We want to find the biaxial strain in the (010) plane at which TiNiMo2Ge8 (Pm) has a density of 7.53 g/cm³, within 0.01 g/cm³. To find it, we use calculations with SevenNet-l3i5, carried out in SevenNet. Calculations are available only at the following settings: -3, -2, -1 and 0 %.

The search begins at 0 %, where the result is 7.43 g/cm³.

The value so far is too low. Since stretching a crystal usually lowers its density, the next setting should lie on the side this indicates, so we try -2 %. It gives 7.50 g/cm³.

A straight line through the last two runs reaches the target at about -2.9 %. The nearest available setting is -3 %, which gives 7.53 g/cm³.

The search therefore ends after three runs, since the result is within the tolerance.